We look for the strain along [0001] under uniaxial stress at which NbIr6W (P-6m2) has a density of 19.822 g/cm³. A difference of 0.004 g/cm³ is allowed. The runs use CHGNet 0.3.0 in the chgnet package. The available settings are -2, -1, 0, +1 and +2 %. Runs at any other setting are not possible.

Our first calculation is at 0 %. It yields 19.795 g/cm³. The last run gives a value that is too low. The next setting follows from the fact that stretching a crystal usually lowers its density. It is -1 %, and it gives 19.819 g/cm³. The value matches 19.822 g/cm³ within the tolerance, and no further run is needed.